### Which of the crystals that contain antimony has the wanted effective hole mass

Here we search 9 crystals that contain antimony for an effective hole mass of 0.09 mₑ, allowing 0.01 mₑ. The calculations use r2SCAN in VASP and treat one candidate at a time.

Before starting, it helps to recall the minimum direct gap of the candidates, known from earlier calculations:

```
candidate           minimum direct gap (eV)
Al4Bi2SbAs (P-42m)                     0.76
Al7Sb4As3 (Cm)                         1.37
Al2GaInSb4 (R3m)                       0.36
Rb2CuSbCl6 (Fm-3m)                     1.90
Al4SbAs3 (Amm2)                        1.14
In4SbP3 (P-43m)                        0.34
Li3SbS3 (R-3)                          2.65
B3SbAsP (Cm)                           1.23
SrCa2SbN (P4/mmm)                      0.55
```

Earlier results for crystals that contain antimony show that those with a larger minimum direct gap mostly have a larger effective hole mass. We use this to guide the choice of candidates. We start the search with Al2GaInSb4 and obtain 0.11 mₑ. The result is above the target. We therefore choose a candidate with a smaller minimum direct gap, namely In4SbP3 at 0.34 eV, and obtain 0.09 mₑ. With this, the target of 0.09 mₑ is met, and the search among the crystals ends.